**Searching crystals that contain zinc for a chosen band gap**

Here the goal is a band gap of 2.4 eV, to within 0.1 eV, and the candidates are 9 crystals that contain zinc. Using PBEsol in VASP 6.6.1, we calculate them one at a time.

Previous calculations provide a starting point: the formation energy of each candidate, shown here.

\begin{tabular}{lr}
\hline
candidate & formation energy (eV/atom) \\
\hline
Ba4ZnCu2HgO8 (I4/mmm) & -1.796 \\
Zn2BiSbN4 (I-4m2) & 0.477 \\
Zn3CdSe4 (Pm) & -0.623 \\
CsKZnS2O6 (R3m) & -1.636 \\
CaZn2BiSb (Pmmm) & -0.029 \\
MgZnCd2O4 (R3m) & -1.508 \\
Ba2ZnMoO6 (Fm-3m) & -2.483 \\
La2Zn6Sn3 (P-62m) & -0.378 \\
ZnAl2SiN4 (Pm) & -1.156 \\
\hline
\end{tabular}

The choice is guided by a pattern seen earlier in crystals that contain zinc. Those whose formation energy is higher mostly have a smaller band gap.

1. The first candidate is Zn2BiSbN4, with a band gap of 0.0 eV.
2. That falls short of the target, which points to a lower formation energy. The choice is ZnAl2SiN4, with a formation energy of -1.156 eV/atom, and it comes out at 2.4 eV.

That matches the target of 2.4 eV, so this crystal is the one the search was after.